The aim is to find the biaxial strain in the (0001) plane at which the density of Pt3Se4S2 (R3) equals 9.39 g/cm³ to within 0.01 g/cm³. Calculations were performed with PBE+D3(BJ) in the unnamed plane-wave code. The computed settings are restricted to -2, -1, 0, +1 and +2 %.

The initial calculation at +1 % yields 9.34 g/cm³. The value obtained so far is too low, and stretching a crystal usually lowers its density. The search therefore moved to -1 %, where the result is 9.43 g/cm³.

Drawing a straight line through the last two points places the target at about -0.1 %. The run at 0 %, the nearest available setting, gives 9.39 g/cm³. The deviation from the target of 9.39 g/cm³ is within the tolerance, and the search ends after three runs.